## Screening crystals that contain zinc by density

This search looked for a density of 6.32 g/cm³, within 0.10 g/cm³, among 10 crystals that contain zinc. The density was computed candidate by candidate with PET-MAD-S 1.6 in UPET. The candidates and their known mean atomic masses are listed below.

```json
[
  {"candidate": "MgZnO2 (P-6m2)", "mean atomic mass (u)": 30.4},
  {"candidate": "ZnH8Br2N4 (C2/m)", "mean atomic mass (u)": 19.3},
  {"candidate": "Zn8SO7 (P3m1)", "mean atomic mass (u)": 41.7},
  {"candidate": "ZnAlAsSe (R3m)", "mean atomic mass (u)": 61.6},
  {"candidate": "Mg2ZnCd4Se7 (R3m)", "mean atomic mass (u)": 79.7},
  {"candidate": "Rb2Zn3GeAs4 (C222)", "mean atomic mass (u)": 73.9},
  {"candidate": "MgZnS2 (Pmc2_1)", "mean atomic mass (u)": 38.5},
  {"candidate": "ZnHgTeSe (R3m)", "mean atomic mass (u)": 118.1},
  {"candidate": "ScZn2Te3H (P-6m2)", "mean atomic mass (u)": 79.9},
  {"candidate": "ZnHgP (half-Heusler)", "mean atomic mass (u)": 99.0}
]
```

The search drew on earlier results for crystals that contain zinc, in which a higher mean atomic mass mostly coincided with a higher density.

The first candidate was ZnHgTeSe, with a calculated density of 6.79 g/cm³.

Since the value exceeded the target, ZnHgP was chosen for its lower mean atomic mass of 99.0 u. Its result was 8.07 g/cm³.

The result for ZnHgP moved away from the target, against the rule of thumb, so the mean atomic mass was not all that counted. The search continued. Since the value exceeded the target, ZnAlAsSe was chosen for its lower mean atomic mass of 61.6 u. Its result was 4.48 g/cm³.

A linear estimate from the last two results placed the target near a mean atomic mass of 80.8 u. The closest candidate left was ScZn2Te3H, at 79.9 u, which gave 6.38 g/cm³.

With this result inside the tolerance, the crystal was identified and no further candidates were examined. The search used four runs.